Which of 11 crystals that contain germanium has a minimum direct gap of 3.7 eV within 0.1 eV? To answer this, the minimum direct gap was calculated candidate by candidate using HSE06@PBE in GPAW 26.7.0. Prior to these calculations, the crystal structures were relaxed with PBEsol.

Known values of the mean atomic mass for the candidates are as follows.

```
candidate          mean atomic mass (u)
Si5Ge (P3m1)                         36
Si5GeN8 (R-3m)                       23
Ba2GeTe3 (P-3m1)                    122
HfSiGePbO8 (Imm2)                    51
Ge3Sn2Te5 (C2/m)                    109
ZrSiGe4N8 (R3m)                      37
Ge2TeSe (R-3m)                       88
Si7Ge3 (Imm2)                        41
Si9Ge (Imm2)                         33
ZrGeO4 (R-3m)                        38
GePbSeS3 (P1)                        76
```

For crystals that contain germanium, earlier results indicate that the minimum direct gap tends to be smaller when the mean atomic mass is higher. This was used to select the next candidate. The first candidate is GePbSeS3, with a minimum direct gap of 1.5 eV. Since the value falls short of the target, Si5GeN8 was taken next because of its lower mean atomic mass of 23 u. The result is 3.7 eV. The result matches the target of 3.7 eV within the tolerance, so this is the crystal sought.